### Matching a required effective hole mass within crystals of three elements

Among 9 crystals of three elements, the aim is to find one whose effective hole mass equals 1.686 mₑ to within 0.100 mₑ. Candidates are calculated one after another with PBEsol in VASP.

For each candidate, the band gap is known from earlier calculations and is given below.

```
candidate         band gap (eV)
Si2PbN4 (Cc)                0.9
Al3InP4 (P-4m2)             1.4
MgCrO4 (Cmcm)               2.3
Zn2HgS3 (R3m)               0.7
YAlS3 (Imma)                1.2
AlBiO3 (I4/mcm)             1.5
YPO4 (P6_222)               5.5
Cd7Se2S5 (I-4m2)            0.8
MgNb2O6 (P2_1/c)            3.2
```

Within crystals of three elements, earlier results link a larger band gap to a larger effective hole mass in most cases. The candidates are chosen accordingly.

The calculation for Cd7Se2S5, taken first, yields 0.249 mₑ. To raise the value, the next candidate is MgCrO4, with a larger band gap of 2.3 eV. Its result is 2.001 mₑ. A straight line through the last two results places the target at a band gap of about 2.0 eV. Of the remaining candidates, AlBiO3 comes closest with 1.5 eV, and it gives 1.506 mₑ. No untried candidate has a band gap between 1.5 eV and 2.3 eV, which is the range that the guiding rule and the results so far indicate for the wanted crystal. The search therefore stops at this point. Its closest result was the value of 1.506 mₑ for AlBiO3.